The aim was to find which of 11 films with (001) faces has an ionisation energy of 5.7 eV to within 0.2 eV. Candidates were calculated one after another with GPAW 26.7.0 at the LDA level. The structures used here were obtained from a preceding relaxation with r2SCAN.

Earlier calculations provide the band gap for every candidate. These values are given below.

```
candidate,crystal structure,film,band gap (eV)
TiO2(001),Pbcn,9.8 Å,2.459
CdSb(001),Pbca,8.5 Å,0.750
MgGeO2(001),Pnma,10.1 Å,1.742
SiGeO4(001),P-42_1m,16.7 Å,1.007
MgSiO3(001),C2/c,7.4 Å,3.130
SnO2(001),Fd-3m,6.7 Å,1.157
CsClO4(001),F-43m,12.1 Å,5.425
Si3Sn(001),Cmcm,"4.0 Å, H-capped",1.974
BaO(001),rock salt,5.5 Å,1.974
ZrGeO4(001),I4_1/a,7.9 Å,3.695
Cs2Se(001),Pnma,21.4 Å,1.531
```

Earlier results for films with (001) faces show that those with a larger band gap mostly have a higher ionisation energy. This trend was used to guide the choice of candidates.

The calculation for ZrGeO4(001), chosen as the first candidate, yielded 7.8 eV. A crystal with a smaller band gap was required, since the result was too high. For MgGeO2(001), with 1.742 eV, the calculation yielded 5.7 eV. With this value, the crystal sought was found, and no further candidates were examined.